Which biaxial strain in its plane gives Re2WSe3S3 (single layer) the minimum direct gap I want

To find the biaxial strain in its plane at which the minimum direct gap of Re2WSe3S3 (single layer) comes to 0.52 eV, give or take 0.01 eV, I did a series of PBE runs in GPAW 26.7.0. All structures come from an earlier relaxation with PBEsol. The only settings available for runs are -2, -1, 0, +1 and +2 %.

I started at −2 %, which gives 0.43 eV. The next run uses 0 % and gives 0.49 eV. I chose it because the first run, made at the extreme setting, gave a result that was too low, so only settings on one side were left. A straight line through the last two runs reaches the target at about +1.0 %. The nearest setting available is +1 %, which gives 0.52 eV. That is close enough to 0.52 eV, so I ended the search here.